Strain along [010] under uniaxial stress as a means of setting the volume per atom of PtRu3 (Pmm2)

Using VASP 6.6.1 at the r2SCAN level, we search for the strain along [010] under uniaxial stress at which PtRu3 (Pmm2) attains a volume per atom of 14.039 Å³, to within 0.007 Å³. The search is restricted to the discrete settings -0.8, 0, +0.8 and +1.6 %.

Starting at +0.8 %, we obtain 13.988 Å³.

The result to date is too low. It is established that stretching a crystal usually gives it more volume, so the search continues with +1.6 %, for which a value of 14.039 Å³ is obtained. This value meets the target within the tolerance, and no further calculations are required.